We look for the shear strain between [11-20] and [0001] at which PtS2 (CdI2 type) has a band gap of 0.78 eV, within 0.01 eV, and run r2SCAN calculations in GPAW to find it. A prior relaxation with HSE06+D3 provides the crystal structures for these calculations. A run is possible at 0, +2.25, +4.5 and +6.75 %, and at no setting in between or beyond.

The search begins at +4.5 %, which gives 0.72 eV. That is too low, and one run does not show which way to go, so a second run follows at 0 %. It gives 0.82 eV. A linear estimate from the last two runs puts the target near +1.8 %. We run at +2.25 %, the closest setting available, and obtain 0.77 eV. That matches the target of 0.78 eV within the tolerance, and the search ends after three runs.